The task is to find the pressure for which the volume per atom of Mg3Zn3Cd2O8 (Cm) equals 13.05 Å³, allowing 0.06 Å³. Runs are done with PET-OMat-S in UPET. The available settings are 0, 3, 6 and 12 GPa. No runs are possible between or beyond them.

Starting at 12 GPa gives 12.26 Å³. 3 GPa next, because the value is too low and pressure lowers the volume per atom. Result: 13.08 Å³. Inside the tolerance, so search finished. Total: two runs. The runs, interpolated, would give exactly 13.05 Å³ at about 3.33 GPa.